**Selection of a crystal from crystals that contain arsenic by its band gap**

This search covers 14 crystals that contain arsenic. It looks for a band gap of 1.116 eV, within 0.060 eV. Each run is an optB88-vdW calculation in SIESTA for a single candidate. Each crystal structure was first relaxed with PBEsol. The present values were calculated afterwards. For each candidate, the mean atomic mass is already known. It is given below.

| candidate | structure | mean atomic mass (u) |
|---|---|---|
| GaInSbAs | R3m | 95.3 |
| Al6AsP5 | Cm | 32.6 |
| AlInAs2 | Pmc2_1 | 72.9 |
| Ta2AsP | Imm2 | 116.9 |
| Nb2AsP | Imm2 | 72.9 |
| Al3As2P | Cc | 43.6 |
| Al6InSb5As2 | Imm2 | 74.0 |
| Ca3TaAs2C | P-6m2 | 66.1 |
| AlGaAsP | Pm | 50.7 |
| Al3Ga2InAs2P4 | P1 | 50.7 |
| Al3Ga3As4P2 | P3m1 | 54.3 |
| Ga3SbAs2 | P3m1 | 80.1 |
| AlGa4As4P | R3m | 63.7 |
| Sr6GaAs5 | P6_3/mcm | 80.8 |

Earlier results cover crystals that contain arsenic. Within this group, the band gap is mostly smaller when the mean atomic mass is higher. This trend guides the next choice.

Run 1: AlGaAsP. Result: 1.312 eV.

The value lies above the target. So the next candidate should have a higher mean atomic mass. Al3Ga3As4P2 is chosen, at 54.3 u. Its result is 1.098 eV.

The condition is fulfilled by this crystal. No further candidates are examined.